We look for the biaxial strain in the (001) plane that brings the mean nearest-neighbour distance of SrCaTi2O6 (I-42m) to 2.0287 Å, allowing a tolerance of 0.0010 Å. The calculations use PBEsol in the unnamed plane-wave code. Calculations are available only at -3.6, -2.4, -1.2 and 0 %, so the answer has to be one of these settings.

A first calculation at 0 % yields 2.0565 Å. Because stretching a crystal usually moves its atoms apart and the current value is too high, the search moves to -2.4 %. The result there is 2.0367 Å. From a straight line through the two latest points, the target should lie at roughly -3.4 %. A run at -3.6 %, the nearest setting to this, yields 2.0283 Å. We have thus reached 2.0287 Å within the tolerance, and the search finishes here.